Runs with PBE in GPAW are used to find the biaxial strain in the (001) plane that brings the volume per atom of AlCuSe2 (I-42d) to 22.048 Å³, within 0.040 Å³. The choice is limited to -1.5, 0, +1.5 and +3 %, since runs are possible only there.

Starting at +3 %, the value is 22.817 Å³. So far the result is too high, and stretching a crystal usually gives it more volume. The search therefore continues with 0 %, giving 22.311 Å³.

A linear estimate from the last two runs puts the target near -1.6 %. The closest available setting is -1.5 %, which gives 22.034 Å³. The result is within the tolerance, and no further run is needed.